This search goes through 12 crystals of four elements to find one with a minimum direct gap of 3.114 eV, within 0.100 eV. The minimum direct gap is calculated for one candidate at a time, using LDA in GPAW 26.7.0. From previous calculations, we already know the formation energy of every candidate. They are listed below.

```
candidate   structure  formation energy (eV/atom)
Mg2AlCuSe4      I-42m                       -0.91
AlGaSbAs         Pmm2                       -0.24
ZrSiGe2O6      P4/mmm                       -2.18
AlInAsP          P3m1                       -0.34
Mg2SiGeN4          Pc                       -1.16
Li2SbPO6          R-3                       -2.10
K2TaNbO6       P4/mmm                       -2.99
ZrTi2Pb3O9       P4mm                       -2.67
LuMgScO4         I4mm                       -3.27
In4TeSe2S        P3m1                       -0.44
ZrTiN2Cl2        Pmm2                       -1.95
Na2Bi2Se3S       Imm2                       -0.72
```

Among crystals of four elements, a higher formation energy has mostly gone together with a smaller minimum direct gap in earlier results, which helps guide the choice here. We start with AlGaSbAs, which gives 0.327 eV. Since that falls short, we go for a lower formation energy. K2TaNbO6, with a formation energy of -2.99 eV/atom, gives 2.000 eV. That is too low, so we pick a crystal with a lower formation energy next: LuMgScO4, whose formation energy is -3.27 eV/atom. It gives 3.049 eV. So this crystal matches within the tolerance, and the search stops here.